# Screening sheets that contain vanadium by work function

Among 12 sheets that contain vanadium, which one reaches a work function of 5.359 eV, within 0.040 eV? We calculate the work function with PBE+D3(BJ) in VASP, candidate by candidate. For each candidate, earlier calculations provide the mean nearest-neighbour distance. These values are collected below.

<table>
<tr><th>candidate</th><th>form</th><th>mean nearest-neighbour distance (Å)</th></tr>
<tr><td>VSbSe4</td><td>single layer</td><td>2.5448</td></tr>
<tr><td>Hf2VSe6</td><td>single layer</td><td>2.5900</td></tr>
<tr><td>VSnSe2S2</td><td>single layer</td><td>2.4526</td></tr>
<tr><td>HfVTe4</td><td>single layer</td><td>2.7677</td></tr>
<tr><td>VSnSeS3</td><td>2 layers</td><td>2.4244</td></tr>
<tr><td>HfVSe4</td><td>single layer</td><td>2.5564</td></tr>
<tr><td>HfVS4</td><td>single layer</td><td>2.4181</td></tr>
<tr><td>ZrHfVTe6</td><td>2 layers</td><td>2.7983</td></tr>
<tr><td>VSnSe4</td><td>single layer</td><td>2.5495</td></tr>
<tr><td>VS2</td><td>parallel, S over a hollow</td><td>2.3429</td></tr>
<tr><td>VBrO</td><td>2 layers</td><td>2.1352</td></tr>
<tr><td>VCrS4</td><td>single layer</td><td>2.3217</td></tr>
</table>

We know something from earlier results. In sheets that contain vanadium, the work function is mostly smaller when the mean nearest-neighbour distance is larger. The search uses this.

The first candidate is VCrS4. Its work function comes out as 5.507 eV. The last result is too high. So the next candidate has a larger mean nearest-neighbour distance: HfVS4, at 2.4181 Å. It gives 5.824 eV. The rule of thumb does not hold for HfVS4. Its result moved away from the target. Clearly, the mean nearest-neighbour distance is not the only factor. We are above the target. We pick a crystal with a larger mean nearest-neighbour distance. That is HfVSe4, with 2.5564 Å, and it gives 5.346 eV. That crystal meets the target of 5.359 eV. The search ends after three runs.